Problem: at which strain along [110] under uniaxial stress does the mean nearest-neighbour distance of BeSe (zinc blende) reach 2.2022 Å, within 0.0010 Å? We answer this with PBEsol calculations in Quantum ESPRESSO 7.5. Calculations are available only at the following settings: -2.4, -1.2, 0, +1.2 and +2.4 %.

To start, we try +2.4 %, which gives 2.2213 Å. Physics tells us that stretching a crystal usually moves its atoms apart. With the current value too high, the search moves to +1.2 %, which gives 2.2212 Å. Still short of the target, so we continue to 0 %, which gives 2.2210 Å.

The direction was right, the distance too short. Going on to -2.4 % yields 2.2021 Å. Since this result is within the tolerance of the target, no further run is needed. Between the runs, an interpolation puts exactly 2.2022 Å at roughly -2.39 %.